The question was which of 12 films with (100) faces has an ionisation energy of 4.53 eV, to within 0.10 eV. I calculated the ionisation energy for one candidate at a time with PBEsol in VASP 6.6.1.

The candidates' mean nearest-neighbour distances, from calculations done earlier, are set out in this table:

| candidate | crystal structure | film | mean nearest-neighbour distance (Å) |
|---|---|---|---|
| GaInO3(100) | C2/m | 6.4 Å | 1.91 |
| LiCuO2(100) | C2/m | 12.5 Å | 1.89 |
| PbSnS2(100) | C2/m | 8.2 Å | 2.65 |
| ZrTiO4(100) | Pmn2_1 | 3.9 Å | 1.84 |
| Hf3Sn2O10(100) | – | 9 Å, Sn at the surface | 2.07 |
| NaBF4(100) | Cmcm | 3.4 Å | 1.56 |
| Sr2MgWO6(100) | I4/m | 8.3 Å | 1.99 |
| MgGeO3(100) | C2/m | 10.7 Å | 1.87 |
| Zn5TeSe2S2(100) | Imm2 | 4.0 Å | 2.32 |
| TiO2(100) | rutile | 4.6 Å | 1.82 |
| Ti2O3(100) | Pnma | 3.9 Å | 1.95 |
| Al5AsP4(100) | I-4 | 8.7 Å | 2.35 |

Past results for films with (100) faces show the mean nearest-neighbour distance and ionisation energy moving in opposite directions for the most part, with a larger mean nearest-neighbour distance generally meaning a lower ionisation energy. That shaped the order of the search.

The search began with Sr2MgWO6(100), giving 5.41 eV.

With the result too high, I turned to Zn5TeSe2S2(100), which has a larger mean nearest-neighbour distance (2.32 Å), and obtained 5.19 eV.

That is too high, so the next candidate had a larger mean nearest-neighbour distance: Al5AsP4(100), at 2.35 Å. It gave 5.26 eV.

The result for Al5AsP4(100) moved away from the target, against the rule of thumb, so the mean nearest-neighbour distance is clearly not all that counts. Being above the target, this pointed towards a larger mean nearest-neighbour distance, so I took PbSnS2(100) next, with a mean nearest-neighbour distance of 2.65 Å, and got 4.49 eV.

This crystal fits the target, so no further candidates needed checking.